Searching among crystals that contain titanium for a wanted mean nearest-neighbour distance

My aim was to find a crystal among 10 crystals that contain titanium with a mean nearest-neighbour distance of 2.18 Å, allowing a deviation of 0.03 Å. Each candidate was calculated separately with CHGNet 0.3.0 in the chgnet package. I started from the known mean atomic mass of the candidates, listed below.

```
candidate        mean atomic mass (u)
TiAlN2 (P4/nmm)                 25.72
TiVO4 (P-42_1m)                 27.13
TiO2 (rutile)                   26.62
ZrHfTiO6 (P3m1)                 45.95
TiMo (Cmmm)                     71.91
TiAl4Cu (Amm2)                  36.56
HfTiO4 (P4/mmm)                 48.39
BaTiO3 (P4mm)                   46.64
Hf3TiS8 (I-42m)                 69.98
Ti3VO8 (Immm)                   26.88
```

For crystals that contain titanium, earlier results suggest that the mean nearest-neighbour distance is mostly larger when the mean atomic mass is higher. I used this rule to pick candidates.

I began the search with TiMo and obtained 2.69 Å. The value was too high. I therefore picked ZrHfTiO6, with a lower mean atomic mass of 45.95 u, and got 2.13 Å. From a linear estimate based on the last two results, the target should lie near a mean atomic mass of 48.27 u. The closest remaining candidate was HfTiO4, at 48.39 u, which gave 2.14 Å. The value was too low. I therefore picked Hf3TiS8, with a higher mean atomic mass of 69.98 u, and got 2.47 Å. In the end, the search gave no crystal in the range I needed. My results and the search rule placed the wanted mean atomic mass between 48.39 u and 69.98 u, and none of the candidates still open to me has a value there. The nearest result I obtained belongs to HfTiO4, with 2.14 Å.